## Films that contain lanthanum: search for a crystal with the required minimum direct gap

Calculations with PBEsol in the unnamed code were run one candidate at a time to find which of 9 films that contain lanthanum gives a minimum direct gap of 3.967 eV within 0.100 eV.

From earlier calculations, the mean nearest-neighbour distance was available for every candidate:

| candidate | crystal structure | film | mean nearest-neighbour distance (Å) |
|---|---|---|---|
| LaTaSiGeO8(100) | I-4m2 | 10.4 Å | 1.780 |
| LaScO3(100) | Pnma | 5.8 Å | 2.069 |
| LaYO3(10-10) | R32 | 5.2 Å | 2.186 |
| LaSO(110) | Cmce | 5.4 Å | 2.147 |
| LaAs2(001) | P2_1/c | 10.2 Å | 2.659 |
| LaNbO4(110) | C2/c | 9.8 Å | 1.960 |
| LaTaO4(010) | C2/c | 5.7 Å | 1.930 |
| LaBiTeO2(100) | I4mm | 6.1 Å | 2.438 |
| KLaHf2O6(100) | I-42m | 8.5 Å | 2.115 |

Among films that contain lanthanum, earlier data showed mean nearest-neighbour distance and minimum direct gap mostly moving in opposite directions: a larger mean nearest-neighbour distance usually meant a smaller minimum direct gap. Candidates were picked accordingly.

The first candidate was LaAs2(001), with a minimum direct gap of 0.355 eV. The value was below the target. LaNbO4(110) followed, with a smaller mean nearest-neighbour distance of 1.960 Å, and yielded 3.670 eV. Drawing a straight line through the last two points gave a mean nearest-neighbour distance of about 1.897 Å. LaTaO4(010), with 1.930 Å, was nearest among those left and yielded 4.018 eV. This crystal fulfilled the target, 3.967 eV, and the search ended after three runs.